The task is to identify which of 12 crystals that contain oxygen has an elastic constant C44 of 21.30 GPa, within 4.00 GPa. The elastic constant C44 is calculated for one candidate at a time with r2SCAN+D3(BJ) in the unnamed plane-wave code. The following table summarises the formation energy of the candidates, taken from earlier calculations.

```
candidate    structure  formation energy (eV/atom)
YTlO3              R32                       −2.31
NaTaO3             R-3                       −2.89
Mg2HfSiO6           R3                       −3.19
Sc3ZnGaCdO8        R3m                       −2.85
CSO                R3m                       −0.60
Sr3LiTaO6         R-3c                       −3.13
Ba2TaAlO6        Fm-3m                       −3.35
La2ReO5           P4/n                       −3.09
LuInCu2O4        P-3m1                       −1.95
SeCO               R3m                       −0.37
ScGaIn2O6           R3                       −2.40
ScInCu2O4        P-3m1                       −1.96
```

For crystals that contain oxygen, earlier results indicate that the elastic constant C44 is mostly lower where the formation energy is higher. This trend is used to select the next candidate.

The first candidate is NaTaO3, whose elastic constant C44 comes out as 32.60 GPa. The result lies above the target, so ScGaIn2O6 is taken next because of its higher formation energy of −2.40 eV/atom. It gives 74.94 GPa. The result for ScGaIn2O6 moved away from the target, contrary to the rule of thumb. This indicates that the formation energy is not the sole factor. The search continues. With the result too high, a candidate with a higher formation energy is selected, namely CSO at −0.60 eV/atom. It yields 2.46 GPa. With the result too low, a candidate with a lower formation energy is selected, namely LuInCu2O4 at −1.95 eV/atom. It yields 15.50 GPa. A linear estimate from the last two results places the target near a formation energy of −2.55 eV/atom. The closest remaining candidate is YTlO3, at −2.31 eV/atom. Its result is 40.70 GPa. Using a linear estimate from the last two results, the target corresponds to a formation energy of about −2.03 eV/atom. ScInCu2O4 is closest with −1.96 eV/atom, and its calculation yields 18.61 GPa. This is the crystal in question, and no further candidates are examined.